# Screening crystals that contain boron for a target mean nearest-neighbour distance

Sought among 10 crystals that contain boron: a mean nearest-neighbour distance of 1.6707 Å, within 0.0200 Å. Candidates are calculated one at a time with PBEsol in VASP.

Each candidate with its mean atomic mass, known beforehand:

| candidate | structure | mean atomic mass (u) |
|---|---|---|
| Nb3B3N8 | P-6 | 30 |
| Ga3In2B3N8 | Pm | 36 |
| InB5Sb4P2 | P3m1 | 60 |
| Tl2MoB2 | Imm2 | 105 |
| Al2B2AsP3 | Amm2 | 30 |
| Al3BAs4 | P-43m | 49 |
| CaHfB4C4 | P4/m | 31 |
| LaBO3 | Pnma | 40 |
| BaScAlB2O7 | R3 | 29 |
| In2B5P7 | R3m | 36 |

Among crystals that contain boron, those with a higher mean atomic mass have mostly had a larger mean nearest-neighbour distance in earlier results, which guides the search.

First candidate: CaHfB4C4, 1.7244 Å.

The result is too high, which points to a lower mean atomic mass. The next candidate is therefore BaScAlB2O7, with a mean atomic mass of 29 u, and it gives 1.5814 Å.

Below the target, so a higher mean atomic mass is tried next. Nb3B3N8, at 30 u, gives 1.6802 Å.

The search ends with Nb3B3N8 at 1.6802 Å, meeting 1.6707 Å after three runs.